## Minimum direct gap across crystals of space group R3: locating a target value

To find a crystal with a minimum direct gap of 6.3 eV within 0.1 eV among 8 crystals of space group R3, candidates are calculated one after another with HSE06@PBE in GPAW. The crystal structures had been relaxed beforehand with PBE. Each candidate comes with a known mean atomic mass, listed here.

| candidate | mean atomic mass (u) |
|---|---|
| AlIn5N6 | 57.09 |
| Zr3Sn3N8 | 52.99 |
| AlGaO3 | 28.94 |
| GaIn2BiO6 | 60.43 |
| Zn2SiSnO6 | 37.35 |
| Ca2NbAlS6 | 39.24 |
| Mg2SiGeO6 | 24.53 |
| NbAlCd2S6 | 53.71 |

The choice is guided by earlier results for crystals of space group R3: in these, a higher mean atomic mass mostly comes with a smaller minimum direct gap.

First, Zr3Sn3N8 is calculated, giving a minimum direct gap of 2.1 eV. The value is too low, which points to a lower mean atomic mass. The next candidate, AlGaO3 at 28.94 u, gives 5.4 eV. A value that is too low calls for a lower mean atomic mass, so Mg2SiGeO6, whose mean atomic mass is 24.53 u, is calculated next, giving 6.3 eV. With this result the crystal sought is found, and no further candidates are examined.